### Searching among crystals of space group I4_1/amd for a chosen density

The question here is which of 9 crystals of space group I4_1/amd has a density of 6.1 g/cm³, within 0.3 g/cm³. The density is calculated with PBE in VASP 6.6.1, one candidate at a time. The candidates and their known mean atomic mass are these:

```
candidate  mean atomic mass (u)
Rh                          103
Cl                           35
Lu                          175
Be2P                         16
Sr4ZrPt                     106
LiZn2                        46
SnH2                         40
Ru                          101
Br                           80
```

Since earlier results for crystals of space group I4_1/amd show that a higher mean atomic mass mostly goes with a higher density, this trend serves as a guide in the search. The search opens with Ru, whose density is 10.8 g/cm³. Being above the target, this points to a lower mean atomic mass, so we try Cl at 35 u. It yields 2.4 g/cm³. The last two results, taken along a straight line, point to a mean atomic mass of about 64 u. Among those left, Br with 80 u is nearest, and it gives 4.2 g/cm³. A search of this kind can end without a result, and this one did. The rule that steered the search, together with the values already obtained, places the wanted mean atomic mass between 80 u and 101 u. None of the remaining candidates lies in that interval, and the closest result, 4.2 g/cm³, belonged to Br.